To find which of 13 crystals that contain nitrogen reaches an effective hole mass of 0.54 mₑ within 0.03 mₑ, calculations with PBE+D3(BJ) in CP2K are made candidate by candidate. Prior to the calculations, PBE was used to relax the crystal structures. Listed below is the band gap of each candidate, taken from earlier calculations.

| candidate | structure | band gap (eV) |
|---|---|---|
| Si3Ge3N8 | Imm2 | 2.1 |
| AlGa5N6 | Cm | 2.1 |
| AlB2N3 | Imm2 | 3.1 |
| Cs2Zn3TeN2 | P6/mmm | 0.4 |
| Ga3AlN4 | Pm | 2.2 |
| Al2Ga6P7N | Pm | 0.7 |
| Si5PbN8 | I-4 | 2.1 |
| Si3N4 | P31c | 4.7 |
| GaAl3N4 | Pm | 3.4 |
| SiGe5N8 | R-3m | 2.1 |
| Si3Ge3N8 | R-3m | 2.5 |
| Cs2Zn3SeN2 | P6/mmm | 0.3 |
| Si2GeN4 | P2_1/m | 3.7 |

For crystals that contain nitrogen, earlier results indicate that the effective hole mass is mostly larger where the band gap is larger. The search uses this as a guide.

First comes AlB2N3, with an effective hole mass of 0.75 mₑ. Since the result is too high, the next candidate has a smaller band gap. This is Ga3AlN4, at 2.2 eV, and it gives 0.54 mₑ. The crystal thus meets the target within the tolerance, and the search ended.